This section looks for one among 13 crystals that contain bismuth with an effective electron mass of 0.388 mₑ, within 0.030 mₑ. Candidates are calculated one at a time with PBE+D3(BJ) in GPAW. The table below lists the band gap of each candidate. These values come from earlier calculations.

| candidate | structure | band gap (eV) |
|---|---|---|
| BaLiBi | P-62m | 0.50 |
| NbBiC2 | R3m | 0.34 |
| Bi2IBr | Cm | 0.40 |
| Bi2Sb2TeSe2S3 | Pm | 0.45 |
| Bi4TeSeS4 | Cm | 0.39 |
| Y2Bi2Te3Se3 | Cm | 0.89 |
| CdBiClO2 | P2_1/m | 2.95 |
| Bi4BrCl3O4 | Amm2 | 2.45 |
| Bi4Sb4Te5SeS6 | Pm | 0.53 |
| Bi4TeSe2S3 | Cm | 0.43 |
| TaBiCl8 | P2 | 2.25 |
| BiSbS2Br2 | Pmn2_1 | 1.70 |
| Cu2BiSbO4 | P2_1/m | 0.54 |

Earlier results for crystals that contain bismuth show that those with a larger band gap mostly have a larger effective electron mass. This guides the choice. Bi4TeSe2S3 is the first candidate. Its effective electron mass is 0.184 mₑ. This lies below the target. A crystal with a larger band gap is tried next: Y2Bi2Te3Se3, at 0.89 eV. The result is 0.218 mₑ. The result is too low. The next candidate is BiSbS2Br2, with a larger band gap of 1.70 eV. It gives 0.396 mₑ. This crystal is the one sought. The search took three runs.